## Locating a target volume per atom for InSb (zinc blende) by varying the strain along [111] under uniaxial stress

At what strain along [111] under uniaxial stress does the volume per atom of InSb (zinc blende) come to 34.909 Å³, within a tolerance of 0.020 Å³? This is settled by calculations at the PET-MAD-S 1.6 level in UPET. Calculations are, however, available only at -1, -0.5, 0, +0.5 and +1 %, so the answer must be drawn from these settings alone.

At 0 %, the calculation yields 34.977 Å³. Because stretching a crystal usually gives it more volume, a value that is too high indicates which side of the range to explore. The next run, at −1 %, yields 34.799 Å³. A straight line through the last two runs reaches the target at about −0.38 %. The nearest available setting is −0.5 %, which gives 34.897 Å³. The search ends at −0.5 %, which gives 34.897 Å³ and thus meets the target of 34.909 Å³. It required three runs.